A Debye temperature of 192.5 K, to within 10.0 K, is sought among 11 crystals of space group Cmcm. Each candidate in turn is calculated with PBE in VASP.

Values of the volume per atom for all candidates, obtained in earlier calculations, are collected in the table below.

```
candidate,volume per atom (Å³)
MgHf2O5,13.44
Na2AgAs,23.44
BiAsO4,16.28
Au,18.02
Ge3Pb,28.51
Li2AgAs,17.96
Na2PdAs2,23.37
Ag2S,22.55
Li4SiO4,9.22
K2LiSb,36.28
Cu2S,16.90
```

Among crystals of space group Cmcm, a larger volume per atom has mostly gone with a lower Debye temperature in earlier results, and the choice of candidates is guided by this.

The search starts with Na2AgAs, which gives 227.4 K.

The result is above the target, which points to a crystal with a larger volume per atom. Ge3Pb, whose volume per atom is 28.51 Å³, gives 216.8 K.

Too high, so the search moves to a larger volume per atom. K2LiSb, at 36.28 Å³, yields 185.8 K.

This crystal matches the target within the tolerance and is the one sought.